Which biaxial strain in the (001) plane brings the density of TiWO4 (Cmmm) to 7.23 g/cm³, within 0.01 g/cm³, was established by successive revPBE calculations with SIESTA 5.4.2. Calculations are available only at -1.5, -0.75, 0, +0.75 and +1.5 %, so the search is confined to these settings.

At 0 %, the initial run yields 7.28 g/cm³. It is known that stretching a crystal usually lowers its density. As the result so far was too high, the search continued with +0.75 %, yielding 7.22 g/cm³. This is close enough to the target of 7.23 g/cm³, and the search ended after two runs.